We look for a crystal among 8 crystals of space group P-3m1 whose transverse speed of sound is 1.539 km/s, to within 0.070 km/s. Each candidate is calculated in turn with SevenNet-l3i5, using SevenNet 0.13.0. Previous calculations have established the mean nearest-neighbour distance of each candidate. These values are collected here.

| candidate | mean nearest-neighbour distance (Å) |
|---|---|
| Ce2TiO6 | 2.1819 |
| AlCo2 | 2.4483 |
| CdPb2Te3 | 3.1802 |
| Ba2SrZr3O9 | 2.2889 |
| CoAgAs2 | 2.4693 |
| Al3Te2S | 2.7526 |
| TiV2MoN4 | 2.1106 |
| ZrTi2Pb3O9 | 2.1088 |

Among crystals of space group P-3m1, a larger mean nearest-neighbour distance has mostly gone together with a lower transverse speed of sound in earlier results. The search uses this as a guide.

For TiV2MoN4, the first crystal calculated, the result is 3.236 km/s. To bring the value down, we go to a larger mean nearest-neighbour distance. The candidate Al3Te2S, at 2.7526 Å, gives 2.526 km/s. Since the value is too high, the next candidate is CdPb2Te3, with a larger mean nearest-neighbour distance of 3.1802 Å. Its result is 1.406 km/s. The search ends here without a match. Based on the results so far and the rule that guided the search, the wanted crystal should have a mean nearest-neighbour distance between 2.7526 Å and 3.1802 Å, but none of the untried candidates falls in that range. The closest result came from CdPb2Te3, at 1.406 km/s.